Target: effective electron mass of 0.123 mₑ, tolerance 0.002 mₑ. Candidates: 9 crystals that contain indium. Method: GLLB-SC. Program: GPAW 26.7.0. Calculations are made one candidate at a time. The geometries are those obtained from an earlier relaxation with r2SCAN+D3(BJ).

Earlier calculations give the following values of band gap for the candidates.

```
candidate         band gap (eV)
In4SeS3 (P-3m1)             1.6
GaInSe2 (P3m1)              1.2
Ga3In3Se4S2 (Cm)            1.6
Ga3InSe4 (Cm)               1.4
Ga3InSe3S (P3m1)            1.5
GaIn3Se4 (P3m1)             1.0
InTeI (P2_1/c)              1.9
InSe (P-6m2)                1.0
GaInSe2 (P-6m2)             1.3
```

The choice is guided by earlier results for crystals that contain indium: in these, the effective electron mass is mostly larger where the band gap is larger.

Starting with InTeI, the calculation yields an effective electron mass of 1.292 mₑ. Since the value exceeds the target, the search moves to a smaller band gap. GaIn3Se4, at 1.0 eV, gives 0.122 mₑ. The search is complete: the crystal sought has been identified after two runs.